This search runs through 8 crystals of space group P-6m2 to find a mean nearest-neighbour distance of 2.647 Å, allowing 0.030 Å. Calculations with r2SCAN in the unnamed plane-wave code are done for one crystal at a time.

Known values of mean atomic mass for the candidates are listed below.

```json
[
  {"candidate": "Ni2PBr", "mean atomic mass (u)": 57.07},
  {"candidate": "ScZrHg6", "mean atomic mass (u)": 167.47},
  {"candidate": "Mo2SbAs", "mean atomic mass (u)": 97.15},
  {"candidate": "TaNbCo3Cu3", "mean atomic mass (u)": 80.16},
  {"candidate": "HfNb5N6", "mean atomic mass (u)": 60.59},
  {"candidate": "Mo2PN", "mean atomic mass (u)": 59.22},
  {"candidate": "W2MoC3", "mean atomic mass (u)": 83.28},
  {"candidate": "Ba3BiP", "mean atomic mass (u)": 130.39}
]
```

Previous results for crystals of space group P-6m2 relate the two properties. Those with a higher mean atomic mass mostly have a larger mean nearest-neighbour distance, and this directs the choice.

1. The first candidate is TaNbCo3Cu3. Its mean nearest-neighbour distance comes out as 2.520 Å.
2. Since the value is too low, the search moves to a higher mean atomic mass. Mo2SbAs, with 97.15 u, gives 2.601 Å.
3. The value lies below the target. Next comes Ba3BiP, which has a higher mean atomic mass, namely 130.39 u, and gives 3.218 Å.

No crystal was found. The mean atomic mass sought lies between 97.15 u and 130.39 u, according to the results obtained and the rule that directed the search. There is no untried candidate within these bounds. Of the crystals computed in three runs, Mo2SbAs came closest, with 2.601 Å.